Picking a crystal by Fermi velocity from among crystals that contain aluminium

Among 12 crystals that contain aluminium, we are looking for one with a Fermi velocity of 10.0 ×10⁵ m/s, within 0.2 ×10⁵ m/s. We compute the Fermi velocity for one crystal after another, using MS2 in VASP. Here is the mean atomic mass of each candidate, known before the search starts.

```
candidate     structure  mean atomic mass (u)
AlRh          CsCl type                    65
AlCuAgRh          F-43m                    75
Al2Pt      antifluorite                    83
AlIr          CsCl type                   110
AlCoCu     half-Heusler                    50
AlNiCuAg          F-43m                    64
AlPt          CsCl type                   111
AlAu2            I4/mmm                   140
Al2Ni      antifluorite                    38
AlRu               R-3m                    64
AlGaSbN            Pmm2                    58
TiAl             P4/mmm                    37
```

Earlier results give a useful rule for crystals that contain aluminium: where the mean atomic mass is higher, the Fermi velocity is mostly higher as well. We let this guide the choice. First up is AlGaSbN, with a Fermi velocity of 8.7 ×10⁵ m/s. With the value below the target, AlCuAgRh is tried next for its higher mean atomic mass of 75 u. The result is 6.9 ×10⁵ m/s. AlCuAgRh doesn't follow the rule of thumb, since its result lies further from the target. So there is more to it than the mean atomic mass. As the result falls short of the target, AlIr, with a higher mean atomic mass of 110 u, is calculated next and gives 4.8 ×10⁵ m/s. That went the wrong way: AlIr took us away from the target. The mean atomic mass is only a rough guide. With the value below the target, AlAu2 is tried next for its higher mean atomic mass of 140 u. The result is 11.6 ×10⁵ m/s. The result exceeds the target. The next choice, AlPt, has a lower mean atomic mass of 111 u and gives 10.2 ×10⁵ m/s. That settles it: this is the crystal we were looking for, found after five runs.